Matching a required minimum direct gap within a set of crystals that contain gallium

Among 9 crystals that contain gallium, a crystal with a minimum direct gap of 3.080 eV (tolerance 0.100 eV) was sought. Each candidate was calculated in turn with PBE in SIESTA.

The mean atomic mass of each candidate was already known and is listed below.

| candidate | structure | mean atomic mass (u) |
|---|---|---|
| LuGa2InO6 | P-3m1 | 52.52 |
| LaYGa2O6 | R32 | 46.33 |
| Ga3As2P | I-4m2 | 65.00 |
| Al3Ga2In2P7 | I-4m2 | 47.63 |
| Ga4InAs2P3 | R3m | 63.65 |
| AlGa5In2N8 | Cm | 44.83 |
| GaInN2 | P4/nmm | 53.14 |
| GaHO2 | Pnnm | 25.68 |
| YSc2Ga2N5 | R-3m | 38.83 |

Among crystals that contain gallium, earlier data showed mean atomic mass and minimum direct gap mostly moving in opposite directions: a higher mean atomic mass usually meant a smaller minimum direct gap. Candidates were picked accordingly. The search started with LuGa2InO6, which gave 1.647 eV. Too low. The next candidate, YSc2Ga2N5, had a lower mean atomic mass (38.83 u) and gave 1.645 eV. With YSc2Ga2N5, the value moved away from the target even though the mean atomic mass suggested otherwise. The search continued with this in mind. Since the value fell short of the target, GaHO2 was chosen for its lower mean atomic mass of 25.68 u. The result was 3.081 eV. This crystal satisfied the criterion, and the search was closed.